Which of the crystals of space group Amm2 has the longitudinal speed of sound we need

Here is how I searched 17 crystals of space group Amm2 for a longitudinal speed of sound of 5.136 km/s, to within 0.200 km/s. Each candidate was calculated separately with PET-OMat-S in UPET. I already had the mean nearest-neighbour distance of every candidate from previous calculations, listed below.

```
candidate     mean nearest-neighbour distance (Å)
TiW2CN2                                    2.1690
TaNb2WP4                                   2.5081
B8SbAsP6                                   1.9860
Co3Cu3Sb2                                  2.5559
CuAg3Au2Sn2                                2.8683
Ta2Cr3CN4                                  2.0957
Th2FeReB8                                  2.0110
IrRu5WMo                                   2.6898
Al2NiCu2Ag3                                2.6265
TaCo4Ni2Mo                                 2.4942
Ti3Ta2VN6                                  2.1266
In8Ge2Sb4SeS                               2.7298
FeCoB                                      2.1070
Si5Sn3                                     2.4879
Al3GaSbAs3                                 2.5124
Cd3NiS4                                    2.4039
Ga3InSb3As                                 2.6171
```

Among crystals of space group Amm2, a larger mean nearest-neighbour distance has mostly gone with a lower longitudinal speed of sound in earlier results. I let that steer which candidate to try.

The first candidate was Ti3Ta2VN6. Its longitudinal speed of sound is 7.289 km/s. That was too high. I tried Si5Sn3 next, with a mean nearest-neighbour distance of 2.4879 Å, which is larger, and found 5.106 km/s. The calculation for Si5Sn3 gives 5.106 km/s, which meets the target. That was after two runs.